The question is which of the 11 crystals that contain gallium reaches a band gap of 1.4 eV within 0.1 eV. Each candidate gets its own calculation with PBEsol in the unnamed code.

The mean atomic mass of each candidate is listed below. These values are already known.

| candidate | mean atomic mass (u) |
|---|---|
| Al2Ga4P3N3 (C222) | 39.0 |
| Al5Ga3N8 (Pm) | 28.5 |
| Y4GaAgHg2 (R-3m) | 116.8 |
| GaAlP2 (F-43m) | 39.7 |
| GaInP2 (Ima2) | 61.6 |
| Al2GaInSbN3 (P1) | 50.3 |
| LiMg2GaS4 (I-42m) | 31.7 |
| Ga2CuAgTe2S2 (C2) | 78.8 |
| BaMgGa3 (I-4m2) | 74.2 |
| Ga6Sb2As3P (Cm) | 76.5 |
| GaCd2AgS4 (I-42m) | 66.3 |

Earlier results for crystals that contain gallium show that a higher mean atomic mass mostly goes with a smaller band gap. This guides the choice among the candidates. The search starts with Y4GaAgHg2, whose band gap is 0.0 eV. The result is below the target, so a crystal with a lower mean atomic mass comes next. This is Ga2CuAgTe2S2, with 78.8 u. Its result is 0.3 eV. The result lies below the target. Next is Al2GaInSbN3, with a lower mean atomic mass of 50.3 u. It gives 0.0 eV. Against the rule of thumb, Al2GaInSbN3 moved the result further from the target. The mean atomic mass alone does not settle it. The search continues. To bring the value up, we take Al5Ga3N8, which has a lower mean atomic mass (28.5 u). This gives 3.2 eV. The linear estimate from the last two results is a mean atomic mass of about 40.8 u. Among the remaining candidates, GaAlP2 is nearest, with 39.7 u. The result is 1.4 eV. This crystal is the one sought. No further candidates need checking.